# Finding the pressure that gives Si11Ge3 (Imm2) a chosen density

The aim is to find the pressure at which Si11Ge3 (Imm2) has a density of 3.15 g/cm³, to within 0.01 g/cm³. Each trial setting is calculated with SevenNet-l3i5 using SevenNet 0.13.0. Runs are available at 0, 1.5, 3 and 6 GPa and at no other settings.

Starting at 0 GPa, we get a result of 2.96 g/cm³. The value obtained so far is too low. Since pressure raises the density, the next run uses 3 GPa, which gives 3.06 g/cm³.

The linear estimate from the last two runs is about 5.7 GPa. The nearest setting we can use is 6 GPa, and it gives 3.15 g/cm³. The result is close enough to the target of 3.15 g/cm³, and no further runs are needed.